### Determination of the biaxial strain in the (111) plane required for a target mean nearest-neighbour distance in AlAs (zinc blende)

The aim was to identify the biaxial strain in the (111) plane at which AlAs (zinc blende) has a mean nearest-neighbour distance of 2.4281 Å, within 0.0020 Å. To this end, r2SCAN calculations were carried out with the unnamed code. Runs can be performed only at the settings -2, -1, 0, +1 and +2 %, and no intermediate values are accessible.

A value of 2.4587 Å resulted from the initial run at 0 %. The value obtained so far was too high. Since stretching a crystal usually moves its atoms apart, the search moved to -2 %, which gave 2.4280 Å. Agreement within the tolerance was thereby reached after two runs, and the search was ended. Exactly 2.4281 Å would be reached at approximately -1.99 %, as estimated by interpolation between the runs.